The task is to find, among 11 crystals that contain nitrogen, a crystal with a band gap of 0.54 eV give or take 0.10 eV. We work through the candidates one by one, using PBE+D4 in CP2K. The crystal structures had been relaxed beforehand with PBE+D3(BJ). For every candidate, the mean atomic mass is known in advance and listed below.

```
candidate   structure  mean atomic mass (u)
B2AsN            Pmm2                  27.6
B4AsN3           Pmm2                  20.0
Ga2PN           P-6m2                  46.1
Al2B2AsPN2       Pmm2                  26.2
AlB5N6            R32                  13.8
BNO2             Pmm2                  14.2
B4SbN3           Pmm2                  25.9
AlB3N4           Imm2                  14.4
B4PN3            Pmm2                  14.5
B2PN             Pmm2                  16.7
Al2PN           P-6m2                  24.7
```

For crystals that contain nitrogen, earlier results point to an opposite trend: a higher mean atomic mass mostly means a smaller band gap. That trend guides our choice. The first candidate is B4AsN3, and its band gap comes out at 0.00 eV. Too low. The next candidate should have a lower mean atomic mass, so we pick B2PN, with 16.7 u, and get 0.48 eV. That makes this crystal the one we wanted, and the search is done.